**Target density for FeNi3 (Cu3Au type): search over biaxial strain in the (001) plane**

At which biaxial strain in the (001) plane does the density of FeNi3 (Cu3Au type) reach 8.71 g/cm³, within 0.02 g/cm³? Calculations with MEAM in LAMMPS answer this. Only the settings -4.5, -3, -1.5 and 0 % are available for runs.

At 0 %, the first calculation gives 8.58 g/cm³. The value is too low, and stretching a crystal usually lowers its density. The next setting is therefore -3 %, with a result of 8.86 g/cm³.

A straight line through the last two runs reaches the target at about -1.4 %. The nearest available setting, -1.5 %, gives 8.72 g/cm³. This is within the tolerance, so the search ends.

The complete list of runs, in chronological order, is as follows.

| strain (%) | density (g/cm³) |
|---|---|
| 0 | 8.58 |
| -3 | 8.86 |
| -1.5 | 8.72 |